# Picking a crystal with a set work function from films that contain silicon

Among 13 films that contain silicon, which one reaches a work function of 4.686 eV, within 0.030 eV? Candidates are calculated one by one with r2SCAN in VASP. Based on earlier calculations, the candidates have the following mean nearest-neighbour distance:

```
candidate,crystal structure,film,mean nearest-neighbour distance (Å)
Ti2NiIrSi2(100),Pmn2_1,3.7 Å,2.4008
IrSi2(111),fluorite,16.4 Å,2.4342
NbSi2(0001),P6_422,8.8 Å,2.5678
VWSi2Ge2(110),P4/mmm,4.6 Å,2.5203
NiPtSi2(100),Pmn2_1,7.0 Å,2.3006
CoSi2(111),fluorite,15.3 Å,2.2881
CoNiSi3Ge(11-20),R3m,7.6 Å,2.3187
Co2SiGe(001),P2_1,9.0 Å,2.2744
NbWSi2Ge2(100),C2/m,16.3 Å,2.6123
CoNiPdSi6(100),Imm2,5.7 Å,2.3139
Hf2Ni3Si4(110),Cmce,4.8 Å,2.3368
CoSi(001),P2_13,8.8 Å,2.2897
HfCoNiSi2(100),P4/nmm,3.7 Å,2.2650
```

Going by earlier results for films that contain silicon, those with a larger mean nearest-neighbour distance mostly have a smaller work function. This guides which one to try.

1. I began with CoSi(001) and got a work function of 4.546 eV.
2. Since the result is below the target, I picked HfCoNiSi2(100), with a smaller mean nearest-neighbour distance of 2.2650 Å, and got 4.697 eV.

It falls within the tolerance, so the crystal has been found.